How I picked one of the crystals of space group Cmmm for its maximum zone-centre phonon frequency without LO shift

Here the goal is a maximum zone-centre phonon frequency without LO shift of 391 cm⁻¹, to within 30 cm⁻¹, among 9 crystals of space group Cmmm. I did the calculations one by one with PBEsol in VASP 6.6.1. For each candidate, the volume per atom is known from earlier calculations and is shown below.

| candidate | volume per atom (Å³) |
|---|---|
| Li2MnF4 | 11.18 |
| TiNbSi2 | 14.88 |
| CaMgC4 | 14.83 |
| TlBiCl4 | 34.36 |
| GeTeO4 | 11.89 |
| ScNbO4 | 11.77 |
| TlBiI4 | 46.03 |
| TlBiBr4 | 38.81 |
| Mg3ZnS4 | 16.99 |

For crystals of space group Cmmm, earlier results show that those with a larger volume per atom mostly have a lower maximum zone-centre phonon frequency without LO shift, so I used that to guide the choice.

1. First I calculated Li2MnF4 and got 511 cm⁻¹.
2. This is too high, so a crystal with a larger volume per atom is next: TiNbSi2, with 14.88 Å³. It gives 383 cm⁻¹.

This crystal is the one I was searching for.